Here the goal is a minimum direct gap of 3.529 eV, to within 0.200 eV, among 12 crystals of space group C2/m that contain chlorine. I did the calculations one by one with PBE+D3(BJ) in VASP. For each candidate, the formation energy is known from earlier calculations and is shown below.

| candidate | formation energy (eV/atom) |
|---|---|
| MgZnCl4 | -1.587 |
| GaCuCl4 | -0.875 |
| Hg3Bi2S2Cl8 | -0.827 |
| ZrHfN2Cl2 | -1.970 |
| AlAgCl4 | -1.204 |
| AlCl3 | -1.646 |
| NbBiCl8 | -1.150 |
| CuAsCl4 | -0.564 |
| NaBiCl4 | -1.369 |
| Ca2ZnCl6 | -2.060 |
| NaInCl4 | -1.463 |
| Mg2CdCl6 | -1.720 |

Among crystals of space group C2/m that contain chlorine, a higher formation energy has mostly gone with a smaller minimum direct gap in earlier results. I relied on that when picking candidates.

First I calculated AlAgCl4 and got 3.153 eV. That is too low. The next candidate has a lower formation energy. It is NaInCl4, at -1.463 eV/atom, and it gives 3.233 eV. To bring the value up, MgZnCl4 is chosen for its lower formation energy (-1.587 eV/atom). Result: 4.539 eV. After three runs, I have to stop here without a match. Going by the results so far and the rule I used to choose candidates, the crystal I'm after should have a formation energy between -1.587 eV/atom and -1.463 eV/atom, but none of the candidates I haven't tried yet falls in that range. The closest I got was 3.233 eV for NaInCl4.